# Screening crystals that contain antimony for a given minimum direct gap

Among 9 crystals that contain antimony, we look for a minimum direct gap of 0.645 eV within 0.090 eV, calculating one candidate after another with optB88-vdW in VASP. The crystal structures had been relaxed with r2SCAN before these calculations. For every candidate, the mean atomic mass is known beforehand and given below.

<table>
<tr><th>candidate</th><th>mean atomic mass (u)</th></tr>
<tr><td>CuAgSb2O4 (Pmn2_1)</td><td>59.9</td></tr>
<tr><td>K2NaSbCl6 (Fm-3m)</td><td>43.6</td></tr>
<tr><td>Al3Sb2As (I-4m2)</td><td>66.6</td></tr>
<tr><td>K2AgSbCl6 (Fm-3m)</td><td>52.1</td></tr>
<tr><td>ScPb2SbO6 (P4/mmm)</td><td>67.7</td></tr>
<tr><td>Al2GaIn2Sb5 (Cm)</td><td>96.2</td></tr>
<tr><td>NbIn2SbO8 (Cm)</td><td>47.7</td></tr>
<tr><td>CuAgSb2Se4 (Pmn2_1)</td><td>91.4</td></tr>
<tr><td>CuAgSb2S4 (Pmn2_1)</td><td>67.9</td></tr>
</table>

In earlier results for crystals that contain antimony, the mean atomic mass and the minimum direct gap mostly moved in opposite directions, with a higher mean atomic mass matching a smaller minimum direct gap. This informs which candidate comes next. We begin with K2AgSbCl6, which gives 2.386 eV. Too high. The next choice is CuAgSb2Se4, whose mean atomic mass of 91.4 u is higher, and its result is 0.600 eV. This is within the tolerance, so this crystal is the one sought.